# Screening of crystals of space group Cc for a given minimum direct gap

Which of 12 crystals of space group Cc has a minimum direct gap of 0.68 eV, within 0.09 eV? Candidates are run in turn with PBEsol in GPAW.

The formation energy of each candidate is known from earlier calculations and is listed below.

| candidate | formation energy (eV/atom) |
|---|---|
| BaSeO | -1.715 |
| AlInO3 | -2.195 |
| Al2S3 | -1.059 |
| BiSbSe3 | -0.229 |
| AlIn2Sb3 | -0.098 |
| HfGeN2O | -1.263 |
| Ti2N2O | -1.920 |
| WSnO5 | -1.867 |
| Na4PbO3 | -1.278 |
| RbCdH2I3O | -1.118 |
| Al2Te3 | -0.367 |
| BaPCl | -1.047 |

The choice of candidates follows a trend seen earlier for crystals of space group Cc. Where the formation energy is higher, the minimum direct gap is mostly smaller. WSnO5 is calculated first and gives 1.71 eV. Too high. Moving to a higher formation energy, RbCdH2I3O (-1.118 eV/atom) is calculated and yields 2.60 eV. Contrary to the guiding rule, RbCdH2I3O is further from the target. Other factors besides formation energy are involved, and the search goes on. Since the result is above target, AlIn2Sb3 is chosen for its higher formation energy of -0.098 eV/atom. It gives 0.23 eV. Linear estimate from the last two points: formation energy about -0.292 eV/atom. The closest remaining candidate is BiSbSe3, at -0.229 eV/atom, which yields 0.61 eV. This is the crystal that was looked for, and the search ends.